### Pressure needed for a chosen lattice parameter c in GaGeBiS4 (I-4m2)

Goal: find the pressure that gives GaGeBiS4 (I-4m2) a lattice parameter c of 10.475 Å, to within 0.010 Å. Each run is a PBE calculation in Quantum ESPRESSO. We can only run the calculations at 0, 0.5, 1 and 1.5 GPa.

Starting at 1.5 GPa yields 10.360 Å. The value so far is too low. Since pressure usually shortens the lattice parameters, the next setting is 1 GPa. It gives 10.402 Å. A straight line through the last two points gives about 0.13 GPa. The nearest available setting is 0 GPa. It yields 10.502 Å. From the last two runs, a straight line hits the target at roughly 0.27 GPa. At 0.5 GPa, the closest setting, the result is 10.449 Å. The search ends without a match. The target of 10.475 Å falls between the results for 0 GPa and 0.5 GPa, but both miss the tolerance. 0.5 GPa comes closest, at 10.449 Å. Linear interpolation gives about 0.25 GPa for the target.